We have 11 crystals of space group P-4m2 and want one whose elastic constant C11 is 137 GPa, give or take 3 GPa. The elastic constant C11 is calculated with UPET 0.3.1 at the PET-OMAD-S+D3(BJ) level, one crystal at a time. From earlier calculations we already know the volume per atom of each candidate:

\begin{tabular}{lr}
\hline
candidate & volume per atom (Å³) \\
\hline
GaInP2 & 22.03 \\
Mg2SeS & 23.52 \\
GaAlP2 & 19.76 \\
GaAlAs2 & 22.14 \\
In2SbAs & 30.27 \\
GaAlSb2 & 27.85 \\
Be2TeS & 17.36 \\
KMgScN2 & 18.08 \\
Cd6SeS5 & 24.54 \\
AlIn3P4 & 23.40 \\
AlGa3P4 & 19.65 \\
\hline
\end{tabular}

Among crystals of space group P-4m2, a larger volume per atom has mostly gone with a lower elastic constant C11 in earlier results, and this helps us decide what to try next.

We begin with AlGa3P4, which gives an elastic constant C11 of 154 GPa.

That is too high, so we pick a crystal with a larger volume per atom: GaAlAs2, whose volume per atom is 22.14 Å³. It gives 129 GPa.

A linear estimate from the last two results suggests a volume per atom of about 21.34 Å³. Among those left, GaInP2 is nearest at 22.03 Å³. Its result is 130 GPa.

The result is below the target, so the next candidate should have a smaller volume per atom. We choose GaAlP2, with 19.76 Å³, and get 154 GPa.

It is worth pausing to see why we stop here. The guiding rule, together with what we have calculated, tells us that volume per atom ought to lie between 19.76 Å³ and 22.03 Å³. When we check the remaining candidates, none of them does. The best result we obtained was for GaInP2, at 130 GPa, after four runs in all.